Which of 9 crystals of the CsCl type has a maximum zone-centre phonon frequency without LO shift of 170 cm⁻¹, within 6 cm⁻¹? Each candidate is calculated in turn. The calculations use PET-MAD-S 1.6 in UPET. Earlier calculations give the mean nearest-neighbour distance of each candidate. The table lists them.

| candidate | mean nearest-neighbour distance (Å) |
|---|---|
| TiRu | 2.662 |
| TiZn | 2.710 |
| GaCo | 2.458 |
| AlRu | 2.581 |
| YMg | 3.304 |
| YAu | 3.117 |
| TaRu | 2.731 |
| SrMg | 3.651 |
| CsI | 3.984 |

Earlier results cover crystals of the CsCl type. In them, a lower maximum zone-centre phonon frequency without LO shift usually accompanies a larger mean nearest-neighbour distance. That trend guides which candidate comes next.

The search starts with GaCo. The result is 244 cm⁻¹.

The result is too high. Next comes YAu, with a larger mean nearest-neighbour distance of 3.117 Å. Its value is 96 cm⁻¹.

The last two results suggest, on a straight line, a mean nearest-neighbour distance of about 2.788 Å. The nearest candidate still open is TaRu (2.731 Å). Its result is 168 cm⁻¹.

That is the crystal looked for. No further candidates are needed.